The task is to find which of 14 crystals of space group P2/m has a shear modulus of 79.43 GPa, within 5.00 GPa. The shear modulus is calculated for one candidate at a time with PET-MAD-S 1.6 in UPET 0.3.1. Values of mean nearest-neighbour distance for each candidate, from earlier calculations, are listed below.

| candidate | mean nearest-neighbour distance (Å) |
|---|---|
| Hf3Ti3CN5 | 2.176 |
| KSc2AgSe4 | 2.790 |
| HfTiRu2O8 | 1.983 |
| Na2LiBi3S6 | 2.720 |
| TaNbC2 | 2.226 |
| GeBiTe2 | 3.124 |
| Ti2NbMoC4 | 2.175 |
| RuOsAs4 | 2.459 |
| Mg3SbAs | 2.733 |
| Hf4Si3Ge | 2.702 |
| HfTiMo2N4 | 2.179 |
| Pb2SeS | 3.021 |
| AlCu2Ag3 | 2.708 |
| Cs5RbBr6 | 3.693 |

For crystals of space group P2/m, earlier results indicate that a larger mean nearest-neighbour distance mostly goes with a lower shear modulus. The next candidate is chosen on this basis. First run: TaNbC2, with a shear modulus of 131.31 GPa. Too high. Moving to a larger mean nearest-neighbour distance, the next run is Hf4Si3Ge (mean nearest-neighbour distance 2.702 Å), with a result of 43.56 GPa. A straight line through the last two results puts the target at a mean nearest-neighbour distance of about 2.507 Å. Of the remaining candidates, RuOsAs4 comes nearest (2.459 Å), and it gives 120.73 GPa. The three runs completed do not yield the wanted crystal. Taken together with the search rule, they bound its mean nearest-neighbour distance between 2.459 Å and 2.702 Å. None of the candidates not yet computed has a mean nearest-neighbour distance in that interval, so the search stops here. The closest result was Hf4Si3Ge's, at 43.56 GPa.